The task is to find, among 13 films with (11-20) faces, one with a surface energy of 1.64 J/m², to within 0.06 J/m². Each candidate is calculated separately with LDA in VASP. For each candidate, the mean nearest-neighbour distance is already known from previous calculations:

| candidate | crystal structure | film | mean nearest-neighbour distance (Å) |
|---|---|---|---|
| MgB2(11-20) | P6/mmm | 10.6 Å | 1.927 |
| LiNbO3(11-20) | R3c | 5.1 Å | 1.856 |
| HgZnTe2(11-20) | R3m | 6.6 Å | 2.618 |
| InCuO2(11-20) | P6_3/mmc | 8.2 Å | 1.874 |
| SnPbTe2(11-20) | R-3m | 4.5 Å | 2.937 |
| CsICl2(11-20) | R-3m | 9.0 Å | 2.761 |
| RbLiO(11-20) | P6_3/mmc | 6.8 Å | 2.026 |
| Sc2InN3(11-20) | P3m1 | 3.4 Å | 1.986 |
| ZnPd(11-20) | R-3m | 4.2 Å | 2.551 |
| ScZnAlO4(11-20) | R3m | 4.8 Å | 1.854 |
| GaInSbAs(11-20) | R3m | 4.3 Å | 2.500 |
| Zr2HfS6(11-20) | P-3m1 | 9.3 Å | 2.468 |
| AlInSbP(11-20) | R3m | 8.4 Å | 2.484 |

Within films with (11-20) faces, the surface energy has mostly been lower where the mean nearest-neighbour distance is larger, according to earlier results. This rule, limited to films with (11-20) faces, steers the choice of candidates. The search starts with CsICl2(11-20), which gives 0.15 J/m². The result falls short, and the next choice is RbLiO(11-20), whose mean nearest-neighbour distance of 2.026 Å is smaller. It yields 0.62 J/m². The value is too low. A smaller mean nearest-neighbour distance should help, so LiNbO3(11-20) (1.856 Å) is next. Its result is 1.22 J/m². Because this is too low, we try ScZnAlO4(11-20), which has a smaller mean nearest-neighbour distance (1.854 Å), and obtain 1.60 J/m². This crystal is the one that was looked for, so the search ends here.